### TiO2 (I4_1/amd): finding the pressure that gives the wanted lattice parameter a

At what pressure does the lattice parameter a of TiO2 (I4_1/amd) reach 3.7341 Å, within 0.0005 Å? We answer this with LDA calculations in CP2K 2026.2. The calculations can be done at 0, 1.5, 3 and 4.5 GPa. No other settings are available.

At 0 GPa, the first run gives 3.7406 Å. With the value too high, we look to what we know: pressure usually shortens the lattice parameters. This points to 3 GPa, which gives 3.7338 Å. That is within the tolerance, so the search stops here. Between the runs, interpolation gives about 2.87 GPa for exactly 3.7341 Å.